We search 13 films with (11-20) faces for one with an electron affinity of 3.433 eV within 0.090 eV, calculating the electron affinity with PBEsol in Quantum ESPRESSO for one candidate at a time. Earlier calculations provide the band gap for every candidate, as the following table shows.

| candidate | crystal structure | film | band gap (eV) |
|---|---|---|---|
| Na5BrCl4(11-20) | R-3m | 6.0 Å | 3.81 |
| MgSnCS(11-20) | R3m | 3.8 Å | 0.87 |
| MgSiN2(11-20) | R-3m | 8.5 Å | 2.40 |
| AlInCO(11-20) | P3m1 | 3.4 Å | 0.47 |
| Cd2Hg2Te3Se(11-20) | P3m1 | 6.8 Å | 1.31 |
| Li3AgPCl(11-20) | R3m | 10.6 Å | 1.49 |
| Cd5SeS4(11-20) | R3m | 8.3 Å | 1.56 |
| TiTl2F6(11-20) | P-3m1 | 5.9 Å | 4.02 |
| AlInAs2(11-20) | R3m | 4.2 Å | 1.69 |
| AlAs(11-20) | wurtzite | 14.0 Å | 1.33 |
| CaAlInO4(11-20) | R3m | 8.5 Å | 1.97 |
| MgZnTe2(11-20) | P3m1 | 11.0 Å | 2.08 |
| GePb4Te4Se(11-20) | R3m | 4.4 Å | 0.96 |

Earlier results for films with (11-20) faces show that those with a larger band gap mostly have a smaller electron affinity, and this trend guides the choice among the candidates.

The first candidate, Cd2Hg2Te3Se(11-20), gives 4.081 eV. This is too high, so we turn to a crystal with a larger band gap: MgZnTe2(11-20), with 2.08 eV, gives 3.440 eV. This crystal therefore matches the target of 3.433 eV, and the search stops after two runs.